We search 10 barium vacancies in crystals that contain oxygen for one with a defect formation energy of 9.77 eV, within 0.30 eV, and calculate each candidate in turn with r2SCAN in the unnamed plane-wave code. The table below lists the maximum shift of a host atom of each candidate from earlier calculations.

```
candidate	crystal structure	defect	max. shift of a host atom (Å)
Ba2ScTaO6	P4/mmm	Ba vacancy, cell of 29 atoms	0.142
Ba2ScPbO6	Fm-3m	Ba vacancy, cell of 29 atoms	0.150
Ba2ZrNbO6	P4/mmm	Ba vacancy, cell of 29 atoms	0.144
Ba2TiNbO6	P4/mmm	Ba vacancy, cell of 29 atoms	0.171
BaY2O4	spinel	Ba vacancy, cell of 27 atoms	0.128
Ba2CuHgO4	P4/mmm	Ba vacancy, cell of 31 atoms	0.198
Ba2ZrTiO6	Fm-3m	Ba vacancy, cell of 39 atoms	0.073
Ba3MgTaNbO9	P3m1	Ba vacancy (site 2 of 3), cell of 29 atoms	0.094
BaAl2B2O7	R32	Ba vacancy, cell of 47 atoms	0.134
Ba3Ti2TaO9	P-3m1	Ba vacancy (site 1 of 2), cell of 29 atoms	0.225
```

Earlier results for barium vacancies in crystals that contain oxygen suggest a rule of thumb. If the maximum shift of a host atom is larger, the defect formation energy is mostly lower, and this steers the search.

We start with the Ba vacancy in BaY2O4, which gives 9.13 eV. Since the value is too low, we try the Ba vacancy in Ba3MgTaNbO9, which has a smaller maximum shift of a host atom (0.094 Å). It gives 9.88 eV. That makes this crystal the one we want, and we stop here.